## TaCuAg2Te4 (P-42m): pressure required for a given volume per atom

For TaCuAg2Te4 (P-42m), the pressure giving a volume per atom of 28.180 Å³, to within 0.200 Å³, was sought through a series of calculations with rev-vdW-DF2 in CP2K. Only the settings 0, 1.5, 3 and 6 GPa were open to calculation.

The run at 6 GPa came first and gave 26.251 Å³. The value so far was too low. Since pressure lowers the volume per atom, the next run used 1.5 GPa, which gave 29.326 Å³. From the last two runs, a linear estimate placed the target at roughly 3.2 GPa. The nearest setting available was 3 GPa, which gave 28.078 Å³. This was within the tolerance, and the search ended.

The runs were entered in the following table in the order in which they were performed.

| pressure (GPa) | volume per atom (Å³) |
|---|---|
| 6 | 26.251 |
| 1.5 | 29.326 |
| 3 | 28.078 |